At which biaxial strain in the (100) plane does the volume per atom of CaCuO2 (P4/mmm) come to 11.1 Å³, within 0.1 Å³? We settle this by calculations with PBEsol in VASP. Calculations are available only at the following settings: -4.5, -3, -1.5 and 0 %.

The first run, at 0 %, gives 11.5 Å³.

The value so far is too high. Since stretching a crystal usually gives it more volume, the next setting to try is -3 %, which gives 11.1 Å³. With that, the target is met within the tolerance, and the search ends.